The aim is to find the biaxial strain in the (0001) plane at which the mean nearest-neighbour distance of LiI (wurtzite) reaches 2.7722 Å, within 0.0010 Å, using PBE calculations in VASP. At present, the calculations can be carried out at -1.2, 0, +1.2 and +2.4 % only.

At 0 %, the first result is 2.7878 Å.

The value so far is too high. Because stretching a crystal usually moves its atoms apart, the next run uses −1.2 %, which gives 2.7721 Å.

The target is reached at −1.2 %, with 2.7721 Å. In total, two runs were needed.

Between the runs, an interpolation puts exactly 2.7722 Å at about −1.19 %.